Finding the share of Pb replaced by Zn that gives PbS (rock salt) a chosen volume per atom

We want to find the share of Pb replaced by Zn at which PbS (rock salt) has a volume per atom of 27.3 Å³, with a tolerance of 0.5 Å³. To do this, we run SevenNet-l3i5 calculations in SevenNet at several settings. Keep in mind that the search is limited to the settings 0, 25, 50, 75 and 100 %, because runs can only be carried out at these.

To start, we try 25 %, which gives 24.9 Å³.

The value is below the target. With only one point we cannot yet say in which direction to move, so we try 50 % next and get 22.3 Å³.

Drawing a straight line through the last two results, we expect the target near 2 %. We take the closest setting we can, 0 %, and get 27.1 Å³.

That is close enough to the target of 27.3 Å³, and no further runs were needed. In total the search took three runs.